### Finding the pressure that gives PbSe (rock salt) a chosen density

For PbSe (rock salt), we search for the pressure that brings the density to 8.072 g/cm³, accepting any result within 0.010 g/cm³. All runs use SevenNet-0 in SevenNet 0.13.0. Runs are available at 0, 0.5, 1 and 1.5 GPa and at no other settings.

The search opens with a run at 0 GPa, which gives 7.888 g/cm³.
The value obtained so far is too low. Since pressure raises the density, the next run uses 1 GPa, which gives 8.071 g/cm³.
With this result inside the tolerance, we stop after two runs.